Among 12 crystals of space group P6_3mc that contain nitrogen, a crystal is sought with a mean nearest-neighbour distance of 2.0339 Å, within a tolerance of 0.0300 Å. The mean nearest-neighbour distance of each candidate is calculated in turn with PET-MAD-S 1.6, using UPET 0.3.1. Known values of the mean atomic mass for all candidates are collected in the table below.

```
candidate,mean atomic mass (u)
LiCSN,16
AlB2N3,15
NbMoCN,54
Al2BN3,18
CuCSN,30
MoN,55
GaIn3N4,59
Ga2InN3,49
NaSnN,52
Al5C3N,21
AuCSN,64
WN,99
```

Earlier results for crystals of space group P6_3mc that contain nitrogen show that those with a higher mean atomic mass mostly have a larger mean nearest-neighbour distance, and this guides the choice of candidates.

1. The first calculation, for WN, gives a mean nearest-neighbour distance of 2.1753 Å.
2. The result lies above the target. A candidate with a lower mean atomic mass is therefore selected, namely GaIn3N4, at 59 u, and its calculation yields 2.0258 Å.

The result matches the target of 2.0339 Å, so this crystal is the one sought.